We search for the biaxial strain in the (11-20) plane that brings the volume per atom of Fe7Ge4 (P-6m2) to 13.004 Å³ ± 0.020 Å³. All runs use PBE in the unnamed plane-wave code. Runs are possible only at -1, -0.5, 0, +0.5 and +1 %.

First run: 0 %, giving 12.929 Å³. The current result is too low. It is known that stretching a crystal usually gives it more volume. This points to +0.5 %, which gives 13.003 Å³. The result meets the target of 13.004 Å³ within the tolerance. The search ends after two runs.